## Screening of crystals that contain vanadium by bulk modulus

A bulk modulus of 272.3 GPa, within 5.0 GPa, is the target of this search among 11 crystals that contain vanadium. For each candidate, the bulk modulus is obtained from a separate PET-MAD-S 1.6 calculation in UPET 0.3.1. Values of formation energy from earlier calculations are given for each candidate in the following table.

\begin{tabular}{lrr}
\hline
candidate & structure & formation energy (eV/atom) \\
\hline
TiVGe2 & R-3m & -0.2441 \\
VWCN & R3m & -0.4272 \\
Hf2VN3 & P-3m1 & -1.6848 \\
Ta3VB4 & Cm & -0.8657 \\
TiNbV2Si4 & Pmmm & -0.3367 \\
TiTaVWC2 & Pm & -0.5850 \\
VN & WC type & -1.3933 \\
V2Si3Ge & Amm2 & -0.2780 \\
V4N5 & I4/m & -1.1649 \\
HfVB2 & Pmc2\_1 & -0.8224 \\
V2SeS & P-6m2 & -0.7932 \\
\hline
\end{tabular}

For crystals that contain vanadium, it is known from earlier results that a higher formation energy is mostly accompanied by a lower bulk modulus. This trend is used to select the next candidate. As the first candidate, V2Si3Ge is calculated, and its bulk modulus comes out as 167.2 GPa. A lower formation energy is sought in the next candidate because the last result lies below the target. This leads to V4N5, with -1.1649 eV/atom, which gives 270.2 GPa. This is within the tolerance around the target of 272.3 GPa, so this crystal is the one sought. The search is ended after two runs.